This search targets a band gap of 6.065 eV (within 0.100 eV) among 11 crystals that contain hafnium. I calculate candidates one by one with SCAN+rVV10 in VASP. Below, the candidates are listed with their mean atomic mass, which is already known.

```
candidate          mean atomic mass (u)
HfBe2 (P6/mmm)                     65.5
Hf2CN4 (P-3m1)                     60.7
MgHfN2 (P3m1)                      57.7
ZrHfS4 (P2/m)                      66.3
YHfN2 (R-3m)                       73.9
HfSiO4 (I4_1/amd)                  45.1
HfPb3O8 (Immm)                     77.3
Hf5NbC3 (P31m)                    113.5
Zr3HfS8 (P-3m1)                    59.1
HfIn3N4 (Pm-3m)                    72.4
HfCuN2 (P3m1)                      67.5
```

Among crystals that contain hafnium, a higher mean atomic mass has mostly gone with a smaller band gap in earlier results, and I rely on this to choose among the candidates.

1. The first candidate is HfIn3N4, for which I obtain 0.000 eV.
2. With the result below the target, I move to MgHfN2, whose mean atomic mass of 57.7 u is lower. The calculation gives 2.807 eV.
3. The value lies below the target, so I select HfSiO4, with a lower mean atomic mass of 45.1 u. I find 6.004 eV.

This crystal matches the target of 6.065 eV within the tolerance, so it is the one I was looking for. The search took three runs.